At what strain along [001] under uniaxial stress does the volume per atom of VPt (Pmma) come to 14.64 Å³, within 0.02 Å³? Calculations with LAK in VASP answer this. The available settings are limited to 0, +1.5, +3 and +4.5 %.

At 0 %, the first calculation yields 14.40 Å³.

Our current value is too low, and stretching a crystal usually gives it more volume. The search therefore moves to +3 %, which gives 14.63 Å³. This is close enough to the target, and no further runs are needed.